Which of 10 crystals that contain platinum reaches a density of states near the Fermi level of 0.64 states/eV per atom within 0.03 states/eV per atom? I address this with PBEsol calculations in FLEUR, one candidate after another. The geometries come from an earlier relaxation with r2SCAN, not from the method used for the properties.

I use the known mean atomic mass of the candidates, given below, to guide the search.

```json
[
  {"candidate": "BaPt5 (P6/mmm)", "mean atomic mass (u)": 185.5},
  {"candidate": "Pt2Rh (I4/mmm)", "mean atomic mass (u)": 164.4},
  {"candidate": "PtW3 (Pm-3n)", "mean atomic mass (u)": 186.7},
  {"candidate": "Al4CoCu2Pt (Cmmm)", "mean atomic mass (u)": 61.1},
  {"candidate": "NiPd2PtSi4 (Pm)", "mean atomic mass (u)": 72.4},
  {"candidate": "TiPt6Si2 (P-6)", "mean atomic mass (u)": 141.6},
  {"candidate": "LiPt8 (I4/mmm)", "mean atomic mass (u)": 174.2},
  {"candidate": "NbCo2Pt (P4/mmm)", "mean atomic mass (u)": 101.5},
  {"candidate": "NiPt3Si3Ge (Pm)", "mean atomic mass (u)": 100.1},
  {"candidate": "PdPt2RuSi4 (Pm)", "mean atomic mass (u)": 88.7}
]
```

Since earlier results for crystals that contain platinum mostly pair a higher mean atomic mass with a higher density of states near the Fermi level, I use the mean atomic mass to pick which candidate to try.

NiPt3Si3Ge is calculated first and gives 0.29 states/eV per atom. The value lies below the target, so I select TiPt6Si2, with a higher mean atomic mass of 141.6 u. I find 0.22 states/eV per atom. With TiPt6Si2, the value moved away from the target. Evidently the mean atomic mass is not the only factor at play. With the result below the target, I move to BaPt5, whose mean atomic mass of 185.5 u is higher. The calculation gives 0.63 states/eV per atom. This crystal is the one sought, as its value is close enough to 0.64 states/eV per atom to meet the tolerance.